### Screening crystals of space group Cm for a chosen transverse speed of sound

I go through 11 crystals of space group Cm one by one, calculating the transverse speed of sound with PET-OMat-S in UPET 0.3.1, until one is within 0.1 km/s of 3.6 km/s. The mean nearest-neighbour distance of every candidate is known from earlier calculations. I list them here.

\begin{tabular}{lr}
\hline
candidate & mean nearest-neighbour distance (Å) \\
\hline
Ga3In4AsP6 & 2.4595 \\
AlInB2Sb4 & 2.4282 \\
Ba4Y2ScAlSe10 & 2.7748 \\
Al2Ga3Sb3P2 & 2.4870 \\
Si8SnC3 & 2.0533 \\
YGa5N6 & 1.9842 \\
Al3GaIn2Sb5As & 2.6577 \\
MgZnCd2Te4 & 2.7643 \\
Ge6SnTe6Se & 2.8102 \\
AlIn5Sb6 & 2.8126 \\
Al4In2As5P & 2.4703 \\
\hline
\end{tabular}

For crystals of space group Cm, earlier results suggest that the transverse speed of sound is mostly lower where the mean nearest-neighbour distance is larger. I pick candidates on that basis. For Ge6SnTe6Se, the first candidate, the transverse speed of sound is 1.8 km/s. Below target, so I go to YGa5N6, with a smaller mean nearest-neighbour distance of 1.9842 Å, and get 3.5 km/s. It matches 3.6 km/s within the tolerance, so this is the crystal I wanted.